# Choosing the strain along [110] under uniaxial stress for a desired uniaxial stress in Zr2CuAgSi4 (P-4m2)

Using PBEsol as run in VASP, calculations are performed for Zr2CuAgSi4 (P-4m2) at several values of the strain along [110] under uniaxial stress until its uniaxial stress lies within 0.200 GPa of -1.324 GPa. For this question, the available settings are -1, -0.5, +0.5 and +1 %. Runs at any setting in between cannot be made.

Starting at +1 %, the calculation returns 2.363 GPa. So far the value is too high. Since more stretching needs more tensile stress, the next setting should lie on the side that corrects this, and -0.5 % was chosen. It gave -1.264 GPa. This is within the tolerance, and the search ends here after two runs.